The target is a volume per atom of 13.271 Å³ ± 0.020 Å³ for CdO (rock salt). The share of Cd replaced by Ca is varied, and each setting is evaluated with PBEsol in VASP. Runs can be carried out at 0, 25, 50 and 75 % and at no other settings.

The search was started at 75 %, where a value of 13.438 Å³ was obtained. The first run was made at the extreme end of the available settings, and its result was too high. Only settings on one side therefore remain, and 25 % was taken next. It gave 13.148 Å³. Joining the last two results by a straight line puts the target at roughly 46 %. At 50 %, the nearest available setting, the result was 13.280 Å³. The target is thus reached at 50 %, with 13.280 Å³, after three runs.